This search runs through 10 crystals of four elements, one calculation at a time, until one has a shear modulus of 60.71 GPa, within 2.00 GPa. All calculations use PET-OMAD-S in UPET. For each of the candidates, the mean nearest-neighbour distance is known from previous calculations:

| candidate | structure | mean nearest-neighbour distance (Å) |
|---|---|---|
| Ga2In2SbAs3 | Pmm2 | 2.54 |
| Sr3Zn6Sb5As | P31m | 2.73 |
| CuAgAs2S2 | Pmc2_1 | 2.30 |
| LuBi2ClO4 | P4/mmm | 2.37 |
| Cu3Au4PdSn4 | C2/m | 2.67 |
| PdPtSiGe | Pmc2_1 | 2.46 |
| YScIn2N4 | Cm | 2.28 |
| CdSnTeSe | P4/mmm | 2.92 |
| AlIn5As3P3 | P3m1 | 2.54 |
| Y6GaInN8 | C2/m | 2.35 |

In earlier results for crystals of four elements, the mean nearest-neighbour distance and the shear modulus have mostly moved in opposite directions, so that a larger mean nearest-neighbour distance meant a lower shear modulus. The search follows this trend.

First in line is Ga2In2SbAs3, with a result of 26.35 GPa. Since the value falls short, the search moves to YScIn2N4, whose mean nearest-neighbour distance of 2.28 Å is smaller. It gives 97.66 GPa. A straight line through the last two results puts the target at a mean nearest-neighbour distance of about 2.41 Å. Of the candidates left, LuBi2ClO4 comes nearest (2.37 Å), and it gives 46.28 GPa. A linear estimate from the two latest results suggests a mean nearest-neighbour distance of roughly 2.34 Å. Among those not yet tried, Y6GaInN8 is nearest, with 2.35 Å. Its result is 75.42 GPa. No crystal turns up at the end of this search. What the calculations have shown, combined with the rule used to pick candidates, is that the right mean nearest-neighbour distance should fall between 2.35 Å and 2.37 Å. None of the candidates still untested has a value in that interval. Among the four runs carried out, LuBi2ClO4 came nearest, at 46.28 GPa.